We searched among 14 crystals of two elements for one with an elastic constant C11 of 284 GPa, within 20 GPa, calculating the elastic constant C11 with vdW-DF-C09 in SIESTA for one candidate at a time.

Earlier calculations provide the volume per atom for each candidate, and these values are collected in the following table.

```
candidate             volume per atom (Å³)
VRh3 (Cu3Au type)                   13.351
AlP (wurtzite)                      20.879
HgCl2 (R-3m)                        24.633
CdCl2 (CdI2 type)                   23.981
Ni3Pt (Cu3Au type)                  11.725
WO3 (ReO3 type)                     13.870
Li2Se (antifluorite)                18.040
TiO2 (Pa-3)                          9.517
MnCl2 (R-3m)                        21.604
SiGe (zinc blende)                  21.876
FeNi3 (Cu3Au type)                  10.646
MgAg (CsCl type)                    17.767
La2O3 (P-3m1)                       16.023
Al2Ru (I4/mmm)                      13.914
```

For crystals of two elements, a larger volume per atom has mostly been found alongside a lower elastic constant C11 in earlier results, which informed the order in which candidates were examined.

For the first candidate, MgAg, we obtain an elastic constant C11 of 99 GPa. This is below the target, so we turned to a crystal with a smaller volume per atom, namely VRh3 (13.351 Å³), which gives 445 GPa. A straight line through the last two results puts the target at a volume per atom of about 15.406 Å³. Of the candidates left, La2O3 comes nearest, with 16.023 Å³. It gives 227 GPa. Going by a linear estimate through the last two results, the target lies at a volume per atom near 15.324 Å³. Among the remaining crystals, Al2Ru is closest with 13.914 Å³, and it gives 294 GPa. With agreement within the tolerance, this crystal is the one sought, found after four runs.